Among 15 crystals that contain gallium I want to find one with a maximum zone-centre phonon frequency without LO shift of 523 cm⁻¹, within 20 cm⁻¹. The maximum zone-centre phonon frequency without LO shift is computed with SevenNet-l3i5 in SevenNet 0.13.0 for one candidate after another.

Earlier calculations give me the bulk modulus for each candidate, as follows.

| candidate | structure | bulk modulus (GPa) |
|---|---|---|
| Ga3In2Sb5 | C2 | 31 |
| Y2Sc3GaN6 | P3m1 | 181 |
| Ga2CO | P-6m2 | 166 |
| YGaRu3Bi | P-6m2 | 138 |
| Al3Ga3As2P4 | Pmm2 | 75 |
| GaInSb2 | R-3m | 49 |
| ScGa2InSe6 | P-3m1 | 23 |
| Ga2InSb3 | Cmc2_1 | 33 |
| AlGaSbAs | R3m | 52 |
| VGaGe | Fdd2 | 152 |
| AlGa5SbN5 | Cm | 53 |
| Sc6GaTe2 | P-62m | 72 |
| AlGa2Sb2As | P3m1 | 42 |
| GaNi5As | P4/mmm | 166 |
| GdAlGa2O6 | Cm | 125 |

Earlier results tell me that, for crystals that contain gallium, the maximum zone-centre phonon frequency without LO shift mostly follows the bulk modulus. This guides which candidate I try next.

The first candidate is VGaGe. It gives 302 cm⁻¹. Since the value lies below the target, I choose a crystal with a higher bulk modulus. This is Y2Sc3GaN6 (181 GPa), which gives 636 cm⁻¹. That is too high, so I turn to a crystal with a lower bulk modulus: Ga2CO, at 166 GPa. It gives 512 cm⁻¹. This is close enough to the target of 523 cm⁻¹, so I stop here with this crystal after three runs.